This search covers 11 crystals that contain aluminium. It looks for a maximum zone-centre phonon frequency without LO shift of 1290 cm⁻¹, within 20 cm⁻¹. Each run is a PBEsol calculation in VASP for a single candidate. For each candidate, the volume per atom was calculated earlier. The table below collects these values.

| candidate | structure | volume per atom (Å³) |
|---|---|---|
| AlGa3SbAs3 | P3m1 | 24.293 |
| Al2Ru | antifluorite | 16.370 |
| YSc2AlN4 | C2/m | 11.381 |
| AlInBi2 | R3m | 34.886 |
| YSc2Al2N5 | R-3m | 10.644 |
| AlNiRu2 | Heusler | 12.588 |
| MgAl | Fd-3m | 19.047 |
| Al2Ag2SeS3 | C2 | 21.453 |
| Al2GaIn2P5 | Cm | 22.215 |
| AlBN2 | C2 | 8.896 |
| Ti2Al3 | R-3m | 16.285 |

Guide for the search: earlier results for crystals that contain aluminium. In these, the maximum zone-centre phonon frequency without LO shift is mostly lower where the volume per atom is larger.

AlGa3SbAs3 is calculated first. It gives 363 cm⁻¹.

Since the value is too low, AlBN2 follows. Its volume per atom of 8.896 Å³ is smaller. The calculation gives 1296 cm⁻¹.

This is the crystal looked for. The search concludes.